Screening crystals of space group P3m1 that contain palladium for elastic constant C13

To find which of 11 crystals of space group P3m1 that contain palladium has an elastic constant C13 of 103 GPa within 2 GPa, candidates are calculated singly with PET-OMat-S in UPET. The following values of mean nearest-neighbour distance come from earlier calculations on the candidates.

| candidate | mean nearest-neighbour distance (Å) |
|---|---|
| In3NiPd | 2.7176 |
| Co2Ni2PdPt | 2.5109 |
| CuAu3Pd | 2.6381 |
| CuAuPdSn | 2.5720 |
| InCuPd2 | 2.6868 |
| Pd2RuMo3Si3 | 2.5022 |
| NiPdGe | 2.4477 |
| CoNiPd | 2.5049 |
| In7Pd2Sn3 | 2.8924 |
| NiAuPd2 | 2.6604 |
| Cu5Pd4Sn3 | 2.6959 |

Among crystals of space group P3m1 that contain palladium, a larger mean nearest-neighbour distance has mostly gone with a lower elastic constant C13 in earlier results. The search uses this to pick the next candidate. For NiPdGe, the first candidate, the elastic constant C13 comes out as 111 GPa. With the value too high, the next candidate is Pd2RuMo3Si3, with a larger mean nearest-neighbour distance (2.5022 Å). It yields 132 GPa. Contrary to the rule, Pd2RuMo3Si3 leads away from the target. The mean nearest-neighbour distance alone does not decide the outcome, and the search continues. Since the value is above the target, CuAu3Pd is chosen for its larger mean nearest-neighbour distance of 2.6381 Å. Its result is 76 GPa. A linear estimate from the last two results gives a mean nearest-neighbour distance of about 2.5726 Å. Of the remaining candidates, CuAuPdSn (2.5720 Å) is closest. It yields 75 GPa. The result for CuAuPdSn moved away from the target, against the rule of thumb. So the mean nearest-neighbour distance is not all that counts, and the search goes on. Since the value is below the target, CoNiPd is chosen for its smaller mean nearest-neighbour distance of 2.5049 Å. Its result is 102 GPa. The crystal matches the target of 103 GPa. The search ends after five runs.